**Adjusting the biaxial strain in the (100) plane to set the effective hole mass of YB3O6 (Ibam)**

This search aims to find the biaxial strain in the (100) plane at which YB3O6 (Ibam) attains an effective hole mass of 2.19 mₑ, to within 0.02 mₑ, using r2SCAN calculations in VASP 6.6.1. Because the runs could be performed only at -2.4, -1.2, 0, +1.2 and +2.4 %, the search for the wanted value is restricted to these settings.

Starting at 0 %, the calculation returns 2.29 mₑ. Since the value is too high and one point gives no direction, we try -2.4 % next, which yields 2.46 mₑ. A straight line through the last two runs reaches the target at about +1.4 %. The nearest available setting is +1.2 %, which gives 2.20 mₑ. That is close enough to the target of 2.19 mₑ, and the search is complete after three runs.